This search runs through 11 crystals of space group Imm2 that contain selenium one at a time, calculating the shear modulus with PET-OMAD-S in UPET, until one gives 17.66 GPa within 1.00 GPa.

From earlier calculations, the formation energy is known for each candidate. The values are:

```
candidate      formation energy (eV/atom)
Zn3SeS2                             -0.77
Mg4Cd4Te3SeS4                       -0.81
Hg3TeSeS                            -0.16
Zr8Te3SeN8                          -1.62
Cd2HgSe2S                           -0.45
Cd3SeS2                             -0.61
Hg5TeSe4                            -0.18
Sc2GeSeS3                           -1.35
BeCd4Te3Se2                         -0.42
ZnCdHgSe3                           -0.47
Hg3SeS2                             -0.19
```

Earlier results for crystals of space group Imm2 that contain selenium show that those with a higher formation energy mostly have a lower shear modulus. This guides the choice of candidates.

Run 1: Cd2HgSe2S, with a shear modulus of 14.63 GPa. The value is too low. The candidate ZnCdHgSe3 has a lower formation energy, -0.47 eV/atom, and its result is 18.23 GPa. The crystal meets the criterion, so no further candidate is needed. Total: two runs.